The task: find the pressure that gives Si11Sn (C222) a density of 3.80 g/cm³, within 0.02 g/cm³. We use r2SCAN in GPAW. Only the settings 0, 3, 6 and 12 GPa are available for a run, and the search stays within them.

Starting at 0 GPa, we find 3.62 g/cm³.

At this point the value is too low. The next run uses 6 GPa, because pressure raises the density, and it gives 3.81 g/cm³.

The search ends here, since the result matches 3.80 g/cm³ within the tolerance.

Exactly 3.80 g/cm³ would correspond to about 5.68 GPa, interpolating between the runs.